For Hf2S (P6_3/mmc), we want the pressure that gives a density of 11.974 g/cm³ within 0.040 g/cm³. Calculations with PBE in VASP settle this. We can run the calculations at 0, 4, 8 and 12 GPa, and at no other settings.

Our first run is at 0 GPa. It yields 11.063 g/cm³.

The value so far is too low. Since pressure raises the density, the next run uses 8 GPa, which gives 11.678 g/cm³.

A straight line through the last two runs reaches the target at about 11.9 GPa. The nearest available setting is 12 GPa, which gives 11.955 g/cm³.

The result lies within the tolerance, and the search is done after three runs.

The table below lists every run described above, in the order in which it was made.

| pressure (GPa) | density (g/cm³) |
|---|---|
| 0 | 11.063 |
| 8 | 11.678 |
| 12 | 11.955 |